Strain along [001] under uniaxial stress required for a target volume per atom of BaSnO3 (cubic perovskite)

Target: a volume per atom of 14.14 Å³ for BaSnO3 (cubic perovskite), within 0.01 Å³, set by strain along [001] under uniaxial stress. Runs use r2SCAN in VASP. Runs can be performed at -1, -0.5, 0, +0.5 and +1 % and at no other setting.

First run: +1 %, with 14.22 Å³.
So far the value is too high, and stretching a crystal usually gives it more volume. This points to +0.5 %, which gives 14.18 Å³.
The last two runs, joined by a straight line, reach the target at about 0.00 %. The run at 0 %, the nearest setting, yields 14.14 Å³.
This meets the target within the tolerance, and no further runs are needed.